This entry records a search among 10 crystals of space group P2/m for one with a maximum zone-centre phonon frequency without LO shift of 193.29 cm⁻¹, to within 20.00 cm⁻¹. Candidates are calculated one after another using PET-OMAD-S in UPET 0.3.1.

From previous calculations, the following values of the mean nearest-neighbour distance are known for the candidates.

| candidate | mean nearest-neighbour distance (Å) |
|---|---|
| Mg2ZnCu3S6 | 2.389 |
| HfTa2NbC4 | 2.227 |
| Ag3PtSn4 | 2.750 |
| TaNbN2 | 2.155 |
| Nb7V | 2.749 |
| GaCu7 | 2.519 |
| PtSnO4 | 2.005 |
| Cd6Te5Se | 2.921 |
| Sc5InN6 | 2.222 |
| ZrPd2PtGe2 | 2.621 |

For crystals of space group P2/m, previous results indicate that the maximum zone-centre phonon frequency without LO shift is mostly lower when the mean nearest-neighbour distance is larger. This is used to order the candidates.

1. First, ZrPd2PtGe2 was calculated, giving 234.35 cm⁻¹.
2. Too high. Following the rule of thumb, Nb7V was chosen next for its larger mean nearest-neighbour distance of 2.749 Å, and it gave 198.45 cm⁻¹.

This identifies the crystal in question, and no further candidates were examined.